### Finding the pressure that gave HgCdSe2 (P3m1) a set minimum optical phonon frequency

Aim of this series: the pressure giving HgCdSe2 (P3m1) a minimum optical phonon frequency of 24.0 cm⁻¹ within 0.5 cm⁻¹, found from runs with MACE-MPA-0 in MACE. Only the settings 0, 1, 2, 3 and 4 GPa were available for runs.

Run 1 was made at 0 GPa and gave 28.6 cm⁻¹. The first run had used a setting at one end of the range, and its result was too high. Only settings on one side were left, so 1 GPa came next. It gave 26.3 cm⁻¹. A linear estimate placed the target at about 2.0 GPa. The run was made at 2 GPa instead, as the nearest possible setting, and gave 23.9 cm⁻¹. The result lay within the tolerance, so the search stopped there.

Each run described above is listed here in the order it was done.

| pressure (GPa) | min. optical phonon at Γ (cm⁻¹) |
|---|---|
| 0 | 28.6 |
| 1 | 26.3 |
| 2 | 23.9 |